Goal: find the biaxial strain in the (0001) plane at which MgZnO2 (R3m) has a mean nearest-neighbour distance of 1.9984 Å within 0.0020 Å, using revPBE+D3 calculations in SIESTA. At settings other than -2.4, -1.2, 0, +1.2 and +2.4 %, no runs can be done.

The search begins at −1.2 %, with a result of 1.9886 Å. So far the result is too low. Because stretching a crystal usually moves its atoms apart, the search turns to +1.2 %. The run there gives 2.0087 Å. Following a straight line through the last two runs leads to about 0.0 %. At 0 %, nearest to that, the result is 1.9987 Å. This falls within the tolerance, so the search for 1.9984 Å ends with three runs.